Screening of crystals with the rock-salt structure for a given density

We sought the crystal among 12 crystals with the rock-salt structure whose density is 3.199 g/cm³, within 0.200 g/cm³. The density was calculated for one candidate at a time with MACE-MPA-0 in MACE. The candidates and their known mean atomic mass are listed below.

| candidate | mean atomic mass (u) |
|---|---|
| BP | 20.89 |
| NdTe | 135.92 |
| EuO | 83.98 |
| LiI | 66.92 |
| TbAs | 116.93 |
| TiSi | 37.98 |
| YbTe | 150.32 |
| WP | 107.41 |
| MnO | 35.47 |
| TiAs | 61.39 |
| CsCl | 84.18 |
| CaS | 36.07 |

For crystals with the rock-salt structure, earlier results indicate that the density is mostly higher where the mean atomic mass is higher. The choice of candidates follows this trend.

EuO was calculated first and gave a density of 8.493 g/cm³. To lower the result, the next candidate needed a lower mean atomic mass. BP, with 20.89 u, gave 3.383 g/cm³. It is therefore the crystal that was looked for. The search required two runs.